The task here is to find, among 16 crystals of space group Cm, a crystal whose band gap is 1.074 eV within 0.080 eV. Each candidate is calculated in turn with PBE+D3(BJ) in VASP. These calculations start from structures relaxed with PBE, not with the method used for the properties themselves.

As a guide, the following table lists the known mean atomic mass of each candidate.

| candidate | mean atomic mass (u) |
|---|---|
| Ag4GeCS6 | 59 |
| MgZn2O3 | 34 |
| InAgSn | 114 |
| Ge3Sn5Pb2 | 123 |
| Al3Ga2As2P3 | 46 |
| Ga2In3As2P3 | 73 |
| GaAlN2 | 31 |
| Al2In4Sb3As3 | 92 |
| Li3PSe3S | 40 |
| AlGa2InSb2As2 | 84 |
| Ge3Sn5C2 | 84 |
| Si2Ge3Sn5 | 87 |
| MgZn4CdO6 | 41 |
| Al2Ga2InAs2P3 | 55 |
| Al4InAs2P3 | 47 |
| AlGaIn4Sb3As3 | 96 |

For crystals of space group Cm, earlier results indicate that the band gap is mostly smaller where the mean atomic mass is higher. The choice of candidates follows this trend.

The search opens with Ge3Sn5Pb2, which gives 0.000 eV.

This is too low, so the next candidate should have a lower mean atomic mass. We take Si2Ge3Sn5, with a mean atomic mass of 87 u, and obtain 0.000 eV.

To raise the value, the next candidate is Al2Ga2InAs2P3, with a lower mean atomic mass, namely 55 u. Its result is 1.088 eV.

With this value inside the tolerance, the search is complete after three runs, and this crystal is the one sought.